In this example we search among 14 crystals that contain niobium. The goal is a mean nearest-neighbour distance of 2.58 Å, within 0.03 Å. We run r2SCAN calculations in GPAW, one candidate after another. We already know the mean atomic mass of each candidate. They are shown in the table below.

| candidate | structure | mean atomic mass (u) |
|---|---|---|
| NbMo3 | R-3m | 95.2 |
| Nb3Te4 | P6_3/m | 112.7 |
| Hf3NbO8 | Amm2 | 63.0 |
| TaNb3Si3Ge | Pm | 77.1 |
| Nb2SiN | P4/mmm | 57.0 |
| LuNbO4 | I4_1/amd | 55.3 |
| NbAl10W | P312 | 45.5 |
| NbS | P6_3/mmc | 62.5 |
| TiNbMoSi6 | P2 | 45.0 |
| Nb2Ge3Pb4C3 | P3m1 | 105.7 |
| HfNb3O8 | Immm | 48.8 |
| NbAlO4 | Cmmm | 30.6 |
| Ta3Nb | Cmmm | 158.9 |
| TaNb2C3 | Immm | 67.1 |

Earlier results for crystals that contain niobium show a trend. Those with a higher mean atomic mass mostly have a larger mean nearest-neighbour distance. We use this to guide our choice.

1. Our first choice is NbMo3. For it we obtain 2.76 Å.
2. This result is too high. So we pick a crystal with a lower mean atomic mass. We choose TaNb2C3, whose mean atomic mass is 67.1 u. It gives 2.23 Å.
3. By a straight line through the last two points, the target lies near 85.7 u in mean atomic mass. TaNb3Si3Ge (77.1 u) is nearest and gives 2.59 Å.

This is the crystal we were looking for. The search stops here.